### Adjusting the pressure to reach a set density in Si5Ge4Sn (R3m)

The aim was to find the pressure for which Si5Ge4Sn (R3m) has a density of 4.09 g/cm³, to a tolerance of 0.01 g/cm³. Calculations were carried out with MACE-MPA-0 in MACE 0.3.16. Runs are available at 0, 1, 2 and 4 GPa and at no other settings.

At 0 GPa, the initial run gave a value of 3.99 g/cm³. The next setting, 1 GPa, was selected on physical grounds: the value so far was too low, and pressure raises the density. This run gave 4.04 g/cm³. From a linear estimate through the last two runs, the target should be reached at roughly 2.0 GPa. At 2 GPa, the closest accessible setting, the value was 4.09 g/cm³. The result is within the tolerance, and no further runs were needed. In total the search took three runs.